**A crystal with the target net spin moment per atom among crystals of space group Pm**

Which of these 14 crystals of space group Pm has a net spin moment per atom of 1.34 μB, within 0.08 μB? I answered this with r2SCAN calculations in VASP, one candidate after another. The geometries come from an earlier relaxation with PBEsol. The density of states near the Fermi level of each candidate is known from earlier calculations:

| candidate | DOS within 0.2 eV of the Fermi level (states/eV per atom) |
|---|---|
| MnCo2NiB4 | 0.297 |
| CoPtSi | 0.426 |
| CoRh | 1.073 |
| MnAl5Co2NiPt | 0.415 |
| Fe3CoB4 | 0.591 |
| Fe3Pt5 | 0.687 |
| Co3IrSi3Ge | 0.298 |
| CoPd4PtSi3 | 0.178 |
| CrMoBiSb3 | 0.343 |
| MnFe4Co3 | 0.396 |
| MnFe5Co2NiPt | 0.564 |
| MnFe3B4 | 0.541 |
| Fe4CoPd | 0.604 |
| MnCo2Pd5 | 0.656 |

The choice is guided by earlier results for crystals of space group Pm, where a higher density of states near the Fermi level has mostly come with a larger net spin moment per atom.

Starting with MnFe3B4, I obtain a net spin moment per atom of 0.94 μB. The value falls short, so the next candidate is MnCo2Pd5, with the higher density of states near the Fermi level of 0.656 states/eV per atom. I get 1.17 μB. The last two results define a straight line that reaches the target at a density of states near the Fermi level of about 0.741 states/eV per atom. Of the candidates not yet calculated, Fe3Pt5 (0.687 states/eV per atom) is closest, and its result is 1.35 μB. This is the crystal I was looking for.